For Cu (fcc), we search for the pressure that yields a density of 9.850 g/cm³ within 0.010 g/cm³, running LDA calculations in Quantum ESPRESSO 7.5. We restrict the runs to 0, 1.5, 3 and 6 GPa, and no intermediate settings are computed.

At 0 GPa, the first calculation yields 9.714 g/cm³. The search now has a value that is too low. Because pressure raises the density, it turns to 1.5 GPa, and this run produces 9.785 g/cm³. From the last two runs, a linear estimate gives about 2.9 GPa. The nearest setting we can use is 3 GPa, which yields 9.856 g/cm³. This meets the target of 9.850 g/cm³ within the tolerance, so no further runs are needed.